### Finding a given band gap among crystals that contain selenium

The aim is to identify, among 13 crystals that contain selenium, a crystal with a band gap of 3.23 eV within 0.10 eV, calculating the band gap of one candidate after another with PBEsol0 in VASP 6.6.1. All structures were first relaxed with PBEsol, and the properties were then calculated on those geometries.

For each candidate, the table gives the mean atomic mass, which is known in advance.

```
candidate   structure  mean atomic mass (u)
Zn2TeSe          P3m1                 84.33
Zn2Cd2SeS3       P3m1                 66.34
AlGaP2Se8          C2                 65.87
Zn3HgTe3Se        R3m                107.31
MgHgSe2         P-4m2                 95.71
ScAgSeS            Cc                 65.96
GaAgSeS            Cc                 72.16
NaLiSe         P4/nmm                 36.30
InAgSeS            Cc                 83.43
Sr6SeCN2       P4/mmm                 64.47
Pb2TeSe          P3m1                155.24
Mg2SeS          P-4m2                 39.91
AlAgSeS            Cc                 61.47
```

The choice is guided by earlier results for crystals that contain selenium, in which the band gap mostly falls as the mean atomic mass rises. The crystal Sr6SeCN2 comes first, and its band gap turns out to be 1.12 eV. The value is too low, which points to a lower mean atomic mass. The next choice, NaLiSe at 36.30 u, yields 4.10 eV. By a linear estimate from the last two results, the target corresponds to a mean atomic mass near 44.52 u. The closest remaining candidate is Mg2SeS (39.91 u), which yields 4.40 eV. Contrary to the rule of thumb, Mg2SeS took the result further from the target, which shows that the mean atomic mass does not decide the matter alone. The search goes on. As the result is too high, the search moves to a higher mean atomic mass and takes AlAgSeS (61.47 u), which comes out at 3.23 eV. The result lies within the allowed deviation from the target, and this crystal ends the search.